Which of 11 crystals that contain selenium has an effective hole mass of 0.20 mₑ, within 0.03 mₑ? The effective hole mass is calculated with PBE in VASP, one candidate at a time.

For each candidate, the table lists the minimum direct gap obtained in earlier calculations.

```
candidate,minimum direct gap (eV)
Ga4TeSe2S (Cm),0.92
Mg2Pb3SeS4 (R3m),0.95
MgSe (rock salt),2.40
Y2ZnSe4 (I-42m),1.68
Sc2SeO2 (I4/mmm),1.99
MgPb2Se2S (P-3m1),0.66
BeCd3SeS3 (P3m1),0.99
Zn4Te3Se (R3m),0.60
Na3Tl2Ag3Se4 (Cm),1.13
MgZn3SeS3 (Pm),1.93
Mg5Cd5Se8S2 (Cm),1.24
```

Among crystals that contain selenium, earlier results show a common trend: the larger the minimum direct gap, the larger the effective hole mass, in most cases. This trend directs the search.

For BeCd3SeS3, chosen first, the result is 0.42 mₑ. This is too high, so a crystal with a smaller minimum direct gap is taken next: Zn4Te3Se, with 0.60 eV. It gives 0.18 mₑ. The search ends here after two runs: this crystal meets the target.